### A target density of states near the Fermi level among crystals that contain aluminium

The task is to identify which of 9 crystals that contain aluminium reaches a density of states near the Fermi level of 0.54 states/eV per atom within 0.02 states/eV per atom. Calculations with r2SCAN in the unnamed code treat one candidate at a time.

The mean nearest-neighbour distance of the candidates, as obtained in earlier calculations, is summarised in the following table.

| candidate | structure | mean nearest-neighbour distance (Å) |
|---|---|---|
| Al2CoAg | P4/mmm | 2.5470 |
| Al6RhIr | P-6m2 | 2.6673 |
| Zr2TiAl | P4/mmm | 3.0149 |
| AlCu2 | I4/mmm | 2.5210 |
| TaAl2Ru | I-4m2 | 2.7643 |
| Al4Ni3Ag | Cmmm | 2.5246 |
| AlCu2AgTe4 | I-42m | 2.5904 |
| Sc2AlC2 | I4/mmm | 2.0762 |
| MnAlCu2 | Heusler | 2.5589 |

For crystals that contain aluminium, earlier results indicate that the mean nearest-neighbour distance and the density of states near the Fermi level mostly rise together: a larger mean nearest-neighbour distance tends to accompany a higher density of states near the Fermi level. The choice of candidates follows this. Starting with Al4Ni3Ag, the density of states near the Fermi level is found to be 0.31 states/eV per atom. The result lies below the target. The search therefore moves to TaAl2Ru, whose mean nearest-neighbour distance is larger at 2.7643 Å, and obtains 0.41 states/eV per atom. To raise the value, the next candidate is Zr2TiAl, with a larger mean nearest-neighbour distance of 3.0149 Å. Its result is 1.05 states/eV per atom. The search ends without a match. According to the results obtained and the rule guiding the search, the wanted crystal should have a mean nearest-neighbour distance between 2.7643 Å and 3.0149 Å, yet no candidate still untried falls in this range. The nearest value, 0.41 states/eV per atom, belongs to TaAl2Ru.